Among 12 films with (100) faces, we look for one with a minimum direct gap of 2.205 eV ± 0.080 eV. Candidates are calculated one by one with r2SCAN in VASP.

The mean nearest-neighbour distance of every candidate is known from earlier calculations and listed below.

| candidate | crystal structure | film | mean nearest-neighbour distance (Å) |
|---|---|---|---|
| CdAg2SiTe4(100) | I-42m | 15.7 Å | 2.61 |
| CO2(100) | P4_12_12 | 4.0 Å | 1.24 |
| Cu2GeSe3(100) | Imm2 | 4.0 Å | 2.32 |
| Al2AsP(100) | Pmn2_1 | 7.9 Å | 2.35 |
| Al2InSb3(100) | I-4m2 | 4.4 Å | 2.65 |
| Cd3TeSeS(100) | Imm2 | 6.5 Å | 2.60 |
| Ga2O3(100) | C2/m | 17.9 Å | 1.87 |
| Al4InSb4P(100) | I-4 | 14.4 Å | 2.57 |
| GaAlAs2(100) | Pmn2_1 | 8.0 Å | 2.43 |
| Al2GaSbAs2(100) | I-4m2 | 4.2 Å | 2.43 |
| GaIn2Sb3(100) | Imm2 | 6.8 Å | 2.72 |
| Sr2MgWO6(100) | I4/m | 8.3 Å | 1.99 |

Among films with (100) faces, a larger mean nearest-neighbour distance has mostly gone with a smaller minimum direct gap in earlier results, and the search uses this.

We begin with CdAg2SiTe4(100). Its minimum direct gap comes out as 1.047 eV. The last result is below the target, so Cu2GeSe3(100) follows, whose mean nearest-neighbour distance of 2.32 Å is smaller. It yields 0.820 eV. Contrary to what its mean nearest-neighbour distance suggests, the value for Cu2GeSe3(100) moved away from the target. Factors other than the mean nearest-neighbour distance matter, and the search goes on. To raise the value, the next choice has a smaller mean nearest-neighbour distance: Sr2MgWO6(100), with 1.99 Å, giving 2.131 eV. With this result, the crystal fits the target of 2.205 eV, and no further candidates are needed. The search took three runs.